# Which of the crystals that contain lead has the formation energy I want?

Which of 8 crystals that contain lead has a formation energy of −2.205 eV/atom, within 0.070 eV/atom? I calculated the formation energy with SevenNet-l3i5 in SevenNet, one candidate at a time.

Here is the mean atomic mass of each candidate, known in advance:

```
candidate              mean atomic mass (u)
PbTiO3 (R3m)                           60.6
NbRuPb2O6 (P4/mmm)                     70.4
TiRuPb2O6 (I4/m)                       65.9
PtSiPb (half-Heusler)                 143.5
HfSnPb2O6 (I4mm)                       80.8
Cu2PbO2 (I4_1/amd)                     73.3
Ti3SnPb2O9 (P4/mmm)                    54.7
Sr2HfPbO6 (I4/m)                       65.7
```

Earlier results for crystals that contain lead show that those with a higher mean atomic mass mostly have a higher formation energy, and I used this to guide my choice.

1. I started with Cu2PbO2, which gives −0.638 eV/atom.
2. The result is above the target, so I picked Ti3SnPb2O9, whose mean atomic mass is lower at 54.7 u. It gives −2.251 eV/atom.

At −2.251 eV/atom, Ti3SnPb2O9 hits the target. I needed two runs to get there.